This example shows how to search 11 crystals that contain platinum for a density of 13.59 g/cm³, to within 0.40 g/cm³, by calculating the density of one candidate at a time with PBE in VASP 6.6.1. The following table gives the mean atomic mass of each candidate. These values are already known.

| candidate | mean atomic mass (u) |
|---|---|
| CuPt (R-3m) | 129.31 |
| Pt2Te (P4/mmm) | 172.59 |
| Mg3PtN (Pm-3m) | 56.40 |
| Pt3WTe (P1) | 179.34 |
| BePt (rock salt) | 102.05 |
| PtSO (P3m1) | 81.05 |
| Ca4Pt (Pm-3m) | 71.08 |
| Pt2Te (Pn-3m) | 172.59 |
| AgPtTe2 (I-4m2) | 139.54 |
| HgPt2 (R-3m) | 196.92 |
| Pd3PtSe8 (P-3m1) | 95.51 |

In earlier results for crystals that contain platinum, the mean atomic mass and the density mostly rise together, with a higher mean atomic mass going with a higher density. This tells us which candidate to pick. First, Mg3PtN: the calculation gives 6.30 g/cm³. That is too low, so we pick a crystal with a higher mean atomic mass: CuPt, whose mean atomic mass is 129.31 u. It gives 15.32 g/cm³. A straight line through the last two results puts the target at a mean atomic mass of about 115.33 u. Of the crystals left, BePt comes nearest, with 102.05 u, and it gives 13.34 g/cm³. This is close enough, so this crystal is our answer after three runs.